I looked for a minimum direct gap of 3.46 eV, within 0.10 eV, among 11 crystals that contain nitrogen. Each candidate was calculated in turn, using LAK in VASP 6.6.1. The structures were relaxed first, with rev-vdW-DF2. These calculations used them as they were.

The table lists the mean atomic mass of each candidate. These values were known beforehand.

| candidate | structure | mean atomic mass (u) |
|---|---|---|
| AlBN2 | C2/m | 16.5 |
| AlBN2 | Pmm2 | 16.5 |
| AlB3N4 | Pmm2 | 14.4 |
| B2SbN3 | C2/m | 30.9 |
| AlBN2 | Pmmn | 16.5 |
| ScB5N6 | Cm | 15.3 |
| CuBiNF | R3m | 76.4 |
| BSbN2 | P3m1 | 40.1 |
| ScBN2 | Pmm2 | 20.9 |
| HgPI2N | Amm2 | 99.9 |
| HgSbI2N | Amm2 | 118.0 |

For crystals that contain nitrogen, earlier results show a clear trend. A higher mean atomic mass usually means a smaller minimum direct gap. So I picked candidates with that in mind.

The first run was for ScBN2. It gave a minimum direct gap of 1.03 eV.

Too low. Next was AlB3N4, with a lower mean atomic mass of 14.4 u. The result was 3.51 eV.

That matches 3.46 eV within the tolerance. This is the one. It took two runs.